Which of 11 crystals of space group Pm-3n has a density of 9.0 g/cm³, within 0.7 g/cm³? We calculated the density with PBEsol in VASP 6.6.1, one candidate at a time.

The mean atomic mass of each candidate is already known and is listed below.

```
candidate  mean atomic mass (u)
Sc                        44.96
Cu                        63.55
Ni                        58.69
Pt                       195.08
Mo                        95.95
Ca                        40.08
Ir                       192.22
Bi                       208.98
W                        183.84
La                       138.91
B                         10.81
```

Among crystals of space group Pm-3n, a higher mean atomic mass has mostly been found together with a higher density in earlier results, and the selection of candidates was guided accordingly.

1. For Ir, the first candidate, the calculation yields 21.8 g/cm³.
2. With the value above the target, the search moved to Cu, a crystal with a lower mean atomic mass (63.55 u), which gives 9.1 g/cm³.

This crystal thus satisfies the target of 9.0 g/cm³ within the tolerance and is the one sought.